Finding a target product of resistivity and mean free path among crystals of space group Pmmn

Calculations with PBEsol in the unnamed code, done one candidate at a time, were used to find which of 9 crystals of space group Pmmn has a product of resistivity and mean free path of 7.51 ×10⁻¹⁶ Ω m², within 0.10 ×10⁻¹⁶ Ω m². Known Fermi velocities from earlier calculations, per candidate:

\begin{tabular}{lr}
\hline
candidate & mean Fermi velocity (×10⁵ m/s) \\
\hline
AgPt & 7.20 \\
AgAu & 11.31 \\
AlAg & 9.29 \\
AlSb & 8.84 \\
CuRh & 2.41 \\
CuIr & 2.83 \\
CuPt & 3.68 \\
CuAg & 9.68 \\
AgPd & 4.21 \\
\hline
\end{tabular}

Among crystals of space group Pmmn, a higher Fermi velocity has mostly gone with a larger product of resistivity and mean free path in earlier results, so the search uses that. AgPt first: 8.69 ×10⁻¹⁶ Ω m². The result is too high. AgPd, whose Fermi velocity is 4.21 ×10⁵ m/s and so lower, gives 10.52 ×10⁻¹⁶ Ω m². AgPd breaks the expected trend, which shows that Fermi velocity does not account for everything. Since the value is too high, a lower Fermi velocity is needed. CuRh, with 2.41 ×10⁵ m/s, gives 6.54 ×10⁻¹⁶ Ω m². Fitting a line through the last two results gives a Fermi velocity of roughly 2.85 ×10⁵ m/s. Of the remaining crystals, CuIr comes closest with 2.83 ×10⁵ m/s, and gives 7.57 ×10⁻¹⁶ Ω m². This crystal meets the target within the tolerance. Total: four runs.